Here, 12 crystals of space group P4mm are candidates, and the task is to find one whose effective electron mass is 0.267 mₑ, within 0.020 mₑ. Effective electron mass is calculated for each in turn with PBEsol in Quantum ESPRESSO 7.5. Each candidate's minimum direct gap, known from earlier calculations, is given in the following table.

| candidate | minimum direct gap (eV) |
|---|---|
| YScIn2N4 | 0.57 |
| Na2Mg2CS | 0.88 |
| HfSnPb2O6 | 2.61 |
| BaTiO3 | 2.23 |
| ScAl2InN4 | 0.74 |
| CsKIBr | 3.97 |
| Y2ScInN4 | 0.34 |
| BaZrCl2O2 | 1.83 |
| SrTiO3 | 2.28 |
| CaTiO3 | 2.89 |
| SrZrO3 | 3.63 |
| Ba2TiPbO6 | 1.56 |

The choice is guided by earlier results for crystals of space group P4mm: those with a larger minimum direct gap mostly have a larger effective electron mass.

Starting with CaTiO3, the effective electron mass comes out as 0.641 mₑ. Too high. Next comes YScIn2N4, whose minimum direct gap is smaller at 0.57 eV, and it gives 0.280 mₑ. This matches the target of 0.267 mₑ within the tolerance, and after two runs the crystal sought has been found.